Target effective electron mass 0.561 mₑ, tolerance 0.020 mₑ, among 12 crystals that contain tellurium. Calculations one candidate at a time, rev-vdW-DF2 in VASP. Band gap of each candidate, from earlier calculations:

| candidate | structure | band gap (eV) |
|---|---|---|
| WMo3Te3Se3S2 | Pm | 0.658 |
| Ge8Te4Se3S | Pm | 0.325 |
| W3TeS5 | Cm | 0.814 |
| P8TeSe11 | P1 | 1.266 |
| BiSbTeSeS | Cm | 0.389 |
| Bi6Te3Se4S2 | P-1 | 0.691 |
| Zn2TeSe | R3m | 0.409 |
| W2Mo2Te6SeS | Pm | 0.602 |
| KNaAlGaTe4 | I222 | 0.757 |
| CdPTe3 | R-3 | 0.361 |
| Y2GeSb2Te7 | P3m1 | 0.523 |
| Sn8TeO7 | Cm | 1.004 |

Among crystals that contain tellurium, those with a larger band gap have mostly had a larger effective electron mass in earlier results. The choice follows this trend. First run on KNaAlGaTe4: 0.269 mₑ. A larger band gap should raise the result. Candidate Sn8TeO7 (1.004 eV) gives 0.677 mₑ. Since the value is above the target, W3TeS5 follows, with its smaller band gap of 0.814 eV. It gives 0.573 mₑ. This crystal meets the target within tolerance, found after three runs. End of search.